For TiAg (P4/nmm), the strain along [100] under uniaxial stress is sought at which the transverse strain equals 0.18 %, within 0.04 %. Calculations with TPSS, carried out in VASP, provide the answer. The available settings are restricted to -1.5, -0.75, +0.75 and +1.5 %, and no intermediate values can be computed.

The search begins at -1.5 %, where the value obtained is 0.41 %. At this stage the result is too high. It is known that a crystal that is stretched in one direction usually shrinks across it, and the search therefore moves to +0.75 %, where the value is -0.20 %. On a linear estimate from the preceding two runs, the target should be met near -0.65 %. The next run is at -0.75 %, the nearest setting available, and gives 0.20 %. This result agrees with the target of 0.18 % within the tolerance, and the search ends after three runs.